Question: which of 11 crystals that contain lutetium has a refractive index of 1.592, within 0.030? Method: PBEsol in VASP, one candidate per run. Below is the minimum direct gap for every candidate. These values were calculated earlier.

```
candidate  structure  minimum direct gap (eV)
LuGaO3            Cm                    2.689
LuF3           P-3m1                    6.679
LuBO3           R-3c                    5.356
CsLuC2O6        C2/c                    4.580
LuScAl2O6      P-6m2                    2.577
LaLuAl2O6      I-42m                    3.770
LiLuF4        I4_1/a                    7.201
LuGaO3           R3m                    1.383
LuVO4       I4_1/amd                    2.859
Ba2LuSbO6      Fm-3m                    3.486
LuTaO4          P2/c                    4.266
```

Within crystals that contain lutetium, the refractive index is mostly lower where the minimum direct gap is larger. Earlier results show this trend. It guides which candidate comes next.

The first candidate is LuBO3. Its refractive index comes out at 1.875. This is too high. A crystal with a larger minimum direct gap is next: LiLuF4, with 7.201 eV. It gives 1.548. A straight line through the last two results puts the target at a minimum direct gap of about 6.953 eV. Of the candidates left, LuF3 comes nearest, with 6.679 eV. It gives 1.572. That is close enough to 1.592. This crystal is the one looked for.